Calculations with PBEsol, run in VASP 6.6.1, are used to find the share of Br replaced by Cl at which Rb2InAgBr6 (Fm-3m) has a volume per atom of 29.5 Å³ to within 0.2 Å³. Calculations are restricted to 0, 16.7, 50, 83.3 and 100 %, with no values in between.

A first run at 83.3 % yields 28.1 Å³. Too low, but a single run cannot show which way to go. A second run at 100 % gives 27.3 Å³. The straight line through the two most recent runs meets the target at about 54 %. At 50 %, the nearest setting, the result is 29.6 Å³. This is within the tolerance, so the search ends.